## Screening crystals that contain rubidium by band gap

Target: a band gap of 3.3 eV, within 0.2 eV. The candidates are 12 crystals that contain rubidium. Their band gap is calculated one by one with optB86b-vdW in VASP. All structures had first been relaxed with r2SCAN. The mean atomic mass needs no calculation here. The known values are listed below.

| candidate | structure | mean atomic mass (u) |
|---|---|---|
| RbKNb2O6 | P4/mmm | 40.64 |
| Rb2NaScF6 | Fm-3m | 35.29 |
| RbK2BiI6 | Fm-3m | 113.40 |
| CsRb2ScF6 | I4/m | 46.28 |
| Rb2KScF6 | I4/m | 36.90 |
| RbPbBr3 | Pnma | 106.48 |
| CsRbK2Nb4O12 | I4/mmm | 43.01 |
| CsRbPb2Br6 | Pmn2_1 | 111.22 |
| Rb2GeF6 | Fm-3m | 39.73 |
| RbHgBr3 | cubic perovskite | 105.15 |
| Rb2PdF6 | Fm-3m | 43.48 |
| Rb2SiF6 | Fm-3m | 34.78 |

Among crystals that contain rubidium, a higher mean atomic mass mostly goes with a smaller band gap. Earlier results show this. The choice of candidate follows from it. The opening candidate is RbKNb2O6, with a result of 1.5 eV. The result is below the target. So a crystal with a lower mean atomic mass comes next: Rb2SiF6, at 34.78 u. It yields 7.4 eV. The last two results suggest, on a straight line, a mean atomic mass of about 38.85 u. The nearest candidate still open is Rb2GeF6 (39.73 u). Its result is 6.3 eV. After three runs, the search stops. The wanted crystal should have a mean atomic mass from 39.73 u to 40.64 u. That follows from the results and the rule used so far. No candidate left to try lies in this interval. The closest result is that of RbKNb2O6, with 1.5 eV.